### Searching crystals that contain rhenium for a target mean nearest-neighbour distance

Among 13 crystals that contain rhenium, one with a mean nearest-neighbour distance of 1.8519 Å (tolerance 0.0300 Å) is sought. Each candidate is calculated separately, PBEsol in Quantum ESPRESSO 7.5. Candidates with their known mean atomic mass:

| candidate | mean atomic mass (u) |
|---|---|
| NaReO4 (I4_1/a) | 45.53 |
| ReGe (P2_13) | 129.42 |
| YTaZnRe (F-43m) | 130.36 |
| ReW2 (Fmmm) | 184.63 |
| RuRe (R-3m) | 143.64 |
| MgReN2 (P6_3/mmc) | 59.63 |
| BaSrLiReO6 (F-43m) | 51.41 |
| OsRe7 (P-6m2) | 186.71 |
| Li2IrReO6 (R3) | 48.83 |
| MgTaZnRe (F-43m) | 114.21 |
| ReWMoO9 (P2/m) | 50.83 |
| ReO3 (P6_322) | 58.55 |
| ZnAgRe2 (P4/mmm) | 136.42 |

Among crystals that contain rhenium, a higher mean atomic mass has mostly gone with a larger mean nearest-neighbour distance in earlier results. The search uses this to pick candidates.

First candidate: ReW2, mean nearest-neighbour distance 2.6987 Å. The result is too high. Moving to a lower mean atomic mass, ReO3 at 58.55 u gives 1.8904 Å. A linear estimate puts the target at a mean atomic mass of about 52.54 u. BaSrLiReO6 comes nearest with 51.41 u and yields 2.0890 Å. The rule of thumb fails for BaSrLiReO6: its result moved away from the target. So mean atomic mass is not the only factor. The search goes on. To bring the value down, NaReO4 is chosen for its lower mean atomic mass (45.53 u). Result: 1.8681 Å. This crystal meets the target within the tolerance. The search stops here.